Among 10 films that contain cadmium, a crystal is sought whose ionisation energy lies within 0.060 eV of 5.845 eV. The ionisation energy is obtained candidate by candidate from LDA calculations in SIESTA.

Earlier calculations give the following values of the band gap for the candidates.

```json
[
  {"candidate": "ScInCdO4(11-20)", "crystal structure": "R3m", "film": "5.1 Å", "band gap (eV)": 1.434},
  {"candidate": "Cd2SnO4(010)", "crystal structure": "Pbam", "film": "10.0 Å", "band gap (eV)": 0.736},
  {"candidate": "CdHgSeS(11-20)", "crystal structure": "P3m1", "film": "8.5 Å", "band gap (eV)": 1.434},
  {"candidate": "CdSe(110)", "crystal structure": "zinc blende", "film": "6.5 Å", "band gap (eV)": 1.558},
  {"candidate": "Cd2SeS(100)", "crystal structure": "Pmn2_1", "film": "6.2 Å", "band gap (eV)": 2.060},
  {"candidate": "Cd3Br4F2(100)", "crystal structure": "I4/mmm", "film": "11.9 Å", "band gap (eV)": 1.790},
  {"candidate": "Mg2ZnCdO4(001)", "crystal structure": "–", "film": "12 Å, Cd at the surface", "band gap (eV)": 0.644},
  {"candidate": "SrCd2Sb2(10-11)", "crystal structure": "–", "film": "7 Å, Sr at the surface", "band gap (eV)": 0.632},
  {"candidate": "Cd2TeS(110)", "crystal structure": "–", "film": "9 Å, S at the surface", "band gap (eV)": 1.075},
  {"candidate": "CdSnAs2(11-20)", "crystal structure": "R-3m", "film": "4.0 Å", "band gap (eV)": 1.002}
]
```

Earlier results for films that contain cadmium show that those with a larger band gap mostly have a higher ionisation energy, and this guides the choice of candidates.

The search started from CdSnAs2(11-20), for which the calculated ionisation energy is 5.109 eV. Because the result is too low, a candidate with a larger band gap followed, namely CdSe(110) with 1.558 eV. The calculated value is 5.861 eV. The result matches the target of 5.845 eV, so this is the crystal that was looked for.